The lattice parameter a of TiAl2PbO6 (I-42m) depends on the pressure. The setting at which it reaches 5.08 Å, within 0.01 Å, is located here by calculations with PBE in Quantum ESPRESSO. Only the settings 0, 5, 10, 15 and 20 GPa are accessible to calculation.

The search begins at 0 GPa, where the value obtained is 5.32 Å. At this stage the result is too high. It is known that pressure usually shortens the lattice parameters, and the search therefore moves to 5 GPa, where the value is 5.24 Å.

A straight line through the last two runs reaches the target at about 15.0 GPa. The nearest available setting is 15 GPa, which gives 5.12 Å. A linear estimate from the last two results places the target near 18.3 GPa. The run is therefore made at 20 GPa, the closest setting available, and yields 5.08 Å. This result agrees with the target of 5.08 Å within the tolerance, and the search ends after four runs.